## Finding the pressure that gives As4SeS (Pc) the wanted lattice parameter c

The goal is a lattice parameter c of 3.865 Å, within 0.006 Å, for As4SeS (Pc). The setting to adjust is the pressure, and each run uses rev-vdW-DF2 in VASP. The settings that can be run are 0, 1, 2 and 3 GPa, and nothing in between.

At 3 GPa, the first run gives 3.795 Å. So far the result is too low, and it is known that pressure usually shortens the lattice parameters. The search therefore continues with 2 GPa and obtains 3.863 Å. The target of 3.865 Å is now met within the tolerance, and the search is complete.